Screening crystals that contain cadmium for a target volume per atom

Using LDA in the unnamed plane-wave code, we calculate the volume per atom of 11 crystals that contain cadmium one by one until one reaches 26.245 Å³ within 0.800 Å³.

For every candidate, we know the mean atomic mass in advance, as the table shows.

| candidate | structure | mean atomic mass (u) |
|---|---|---|
| MgCdHgTe3 | Imm2 | 120.0 |
| MgCdTe2 | I-42d | 98.0 |
| In2CdGeO6 | P-6m2 | 51.1 |
| MgCdS2 | I-42d | 50.2 |
| MgCdO2 | I-42d | 42.2 |
| CdCN2 | R-3m | 38.1 |
| MgCdSe2 | I-42d | 73.7 |
| Sr6MgCdIr2O12 | R32 | 56.3 |
| CdSnTe2 | R-3m | 121.6 |
| Mg3Zn2CdSe6 | P3m1 | 65.8 |
| Mg5CdTe6 | C2 | 83.3 |

The search draws on earlier results for crystals that contain cadmium, in which the volume per atom is mostly larger where the mean atomic mass is higher.

1. In2CdGeO6 comes first and gives 12.584 Å³.
2. The value falls short, so we move to MgCdTe2, with a higher mean atomic mass of 98.0 u. It returns 32.580 Å³.
3. From a linear estimate, the target lies at a mean atomic mass of about 83.1 u. Among the candidates left, Mg5CdTe6 is closest with 83.3 u, giving 25.712 Å³.

The search therefore ends with this crystal after three runs.